**Finding a crystal with a given Young's modulus among crystals of space group Pmmm**

The aim is to find, among 15 crystals of space group Pmmm, one with a Young's modulus of 125.5 GPa, within a tolerance of 8.0 GPa. The calculations use MACE-MPA-0 in MACE and are done one candidate at a time. Earlier calculations give the volume per atom for every candidate, as shown in the following table.

| candidate | volume per atom (Å³) |
|---|---|
| Zr2TiNbN4 | 11.4 |
| FeCu2Mo | 12.9 |
| Hf2TiNbSi4 | 16.5 |
| CdCoO2 | 12.2 |
| MnFePdPt | 14.4 |
| MnNi4Pd2Pt | 13.1 |
| Co2Ni3Pt3 | 12.9 |
| Al7NiCu4 | 15.8 |
| NiCuPd4Sn2 | 15.7 |
| ZrHfSn2O8 | 12.8 |
| Fe3Ni7Pt2 | 12.1 |
| CsKNa2Au4 | 29.1 |
| Cd2Co3Ni3C2 | 11.4 |
| ZrHf3AsC3 | 14.4 |
| TiGeO4 | 10.2 |

Among crystals of space group Pmmm, a larger volume per atom has mostly gone with a lower Young's modulus in earlier results. We use this to pick the next candidate.

1. The first candidate is Co2Ni3Pt3, whose Young's modulus comes out at 254.0 GPa.
2. The value is too high, which points to a larger volume per atom. The next choice, Hf2TiNbSi4 at 16.5 Å³, yields 129.9 GPa.

This crystal meets the target of 125.5 GPa, and the search stops after two runs.